Adjusting pressure to reach a chosen elastic constant C13 in VB2 (P6/mmm)

The question addressed is which pressure gives VB2 (P6/mmm) an elastic constant C13 of 177.1 GPa to within 2.0 GPa. The answer comes from a series of PBEsol calculations in VASP. Calculations are limited to a fixed set of settings, namely 0, 5, 10 and 15 GPa.

The initial run is made at 0 GPa and returns 134.9 GPa. With the starting setting at the edge of what is available and its result below the target, the search can only proceed in one direction. It moves to 5 GPa, where the calculation returns 149.6 GPa. A linear estimate based on the last two runs gives about 14.4 GPa, and the run at the nearest available setting, 15 GPa, results in 178.4 GPa. Since the result falls inside the tolerance, the search is complete after three runs.

The table below lists every run described above, in the order in which it was made.

| pressure (GPa) | C13 (GPa) |
|---|---|
| 0 | 134.9 |
| 5 | 149.6 |
| 15 | 178.4 |